Sc4InN5 (R-3m): the strain along [11-20] under uniaxial stress required for a given density

The question was at which strain along [11-20] under uniaxial stress the density of Sc4InN5 (R-3m) reaches 5.281 g/cm³, within 0.005 g/cm³. It was answered by calculations with PBEsol in VASP. Calculations are restricted to the settings -1.5, -0.75, 0, +0.75 and +1.5 %, and no others can be run.

At -0.75 %, the first run gave 5.303 g/cm³. So far the value is too high. The next setting, 0 %, was picked on the side indicated by the fact that stretching a crystal usually lowers its density, and it gave 5.280 g/cm³. The tolerance is met by this value, so the search was concluded.